Question: which of 12 crystals of space group Pmn2_1 has a density of states near the Fermi level of 0.462 states/eV per atom, within 0.006 states/eV per atom? Method: WC in SIESTA, one candidate per run.

Below is the volume per atom for every candidate. These values were calculated earlier.

| candidate | volume per atom (Å³) |
|---|---|
| AlAuSeS | 19.4 |
| AlCuSe2 | 22.0 |
| PdPtSi2 | 14.9 |
| FeHO2 | 6.8 |
| CoPtSi2 | 13.3 |
| HfNiSi2 | 13.9 |
| NiAuB | 11.8 |
| ZnNiB | 10.5 |
| NiPdB | 11.1 |
| PdPtSiGe | 15.6 |
| NiPtGe2 | 15.0 |
| CoNiSi2 | 11.7 |

Within crystals of space group Pmn2_1, the density of states near the Fermi level is mostly lower where the volume per atom is larger. Earlier results show this trend. It guides which candidate comes next.

The first run is for HfNiSi2. Its density of states near the Fermi level is 0.296 states/eV per atom.

The value falls short. Moving to a smaller volume per atom, the next candidate is FeHO2 (6.8 Å³). It gives 0.461 states/eV per atom.

This crystal is the one sought. The search ends.